The aim is to find the biaxial strain in the (001) plane that brings the in-plane stress of CeSb (rock salt) to -4.0 GPa, with a tolerance of 0.3 GPa. Runs were done with PBEsol in VASP 6.6.1. Calculations can be carried out at -2, -1, +1 and +2 % only.

A first calculation was made at -1 %, giving -1.8 GPa. The value so far is too high. Since more stretching needs more tensile stress, the next run uses -2 %, which gives -3.9 GPa. With this, the tolerance is satisfied and the search was stopped.